At which biaxial strain in its plane does the maximum zone-centre phonon frequency without LO shift of GeSb2Te3Se (single layer) come to 157 cm⁻¹, within 1 cm⁻¹? This is determined with optB88-vdW in CP2K. The accessible settings are limited to 0, +1, +2 and +4 %.

The first run, at 0 %, gives 177 cm⁻¹. The first run used an extreme setting and gave a value above the target, so only settings on one side remain. The next is +1 %, which gives 170 cm⁻¹. From a straight line through the last two results, the target lies at about +2.9 %. We run at +2 %, the nearest setting available, and obtain 165 cm⁻¹. A linear estimate from the last two runs puts the target at about +3.6 %. The nearest setting available is +4 %, which gives 158 cm⁻¹. The result matches the target of 157 cm⁻¹ within tolerance, and no further runs are needed.